# Identifying one of the crystals that contain sulfur with a specified density

Among 11 crystals that contain sulfur, a crystal with a density of 2.48 g/cm³ is sought, within a tolerance of 0.10 g/cm³. Each candidate is calculated in turn, with PBE in the unnamed plane-wave code. The following table gives the known mean atomic mass of each candidate.

\begin{tabular}{lr}
\hline
candidate & mean atomic mass (u) \\
\hline
Ga2TeS5 (I4) & 53.4 \\
Be2CdS (Fmmm) & 40.6 \\
CaIr2S4 (spinel) & 79.0 \\
GeS (Pnma) & 52.3 \\
HgS2 (C2/m) & 88.2 \\
Ga2SeS2 (P4/mmm) & 56.5 \\
BeS (P6\_422) & 20.5 \\
AgRuS2 (P-4m2) & 68.3 \\
Zn4SO3 (P3m1) & 42.7 \\
ScB3S (P4/mmm) & 21.9 \\
Ge2Sb2S (P4/mmm) & 84.2 \\
\hline
\end{tabular}

Earlier results for crystals that contain sulfur show that those with a higher mean atomic mass mostly have a higher density. This trend guides the choice of candidates here.

1. For Ga2TeS5, the first candidate, the calculation gave 3.35 g/cm³.
2. Too high. Following the rule of thumb, Be2CdS was chosen next for its lower mean atomic mass of 40.6 u, and it gave 3.95 g/cm³.
3. For Be2CdS, the result moved in the wrong direction. This shows that the mean atomic mass is not all that matters. The search continues with the remaining candidates. As the value is too high, the search moved to a lower mean atomic mass, choosing BeS (20.5 u). The calculation gave 2.54 g/cm³.

This identifies the crystal in question, and no further candidates were examined.